The task is to pick out, from 13 crystals that contain silicon, one with an effective electron mass of 0.29 mₑ within 0.02 mₑ. The candidates are calculated singly with r2SCAN in VASP 6.6.1.

From previous calculations we know the band gap for every candidate. Here they are:

| candidate | structure | band gap (eV) |
|---|---|---|
| NaAlSi2O6 | C2/c | 6.36 |
| ZnAu2SiS4 | I-42m | 0.77 |
| ZrHfSiGeO8 | P-1 | 2.05 |
| Si3Sn2C | P321 | 0.68 |
| SiCO4 | P-6m2 | 6.15 |
| SiSn3O8 | Cmmm | 2.07 |
| Si6Ge5Sn | P3m1 | 0.34 |
| Y12SiO20 | I23 | 3.47 |
| Si3Ge3N8 | P31c | 4.12 |
| NbRhSi | half-Heusler | 0.67 |
| Hf3SiGe2N8 | Pm | 2.52 |
| AgSiBO4 | I-4 | 3.02 |
| SiGeO4 | P321 | 4.57 |

In earlier results for crystals that contain silicon, those with a larger band gap have tended to show a larger effective electron mass, and we use that to choose the next candidate.

The first candidate is Si3Ge3N8, and it gives 0.37 mₑ. Too high. Going to a smaller band gap, we tried Y12SiO20 (3.47 eV) and got 3.04 mₑ. The result for Y12SiO20 moved away from the target, against the rule of thumb, so the band gap is not all that matters. We carry on with the search. To bring the value down to the target, we chose a crystal with a smaller band gap, namely Si6Ge5Sn at 0.34 eV. The result is 0.28 mₑ. So this is the crystal we were looking for, and the search ends after three runs.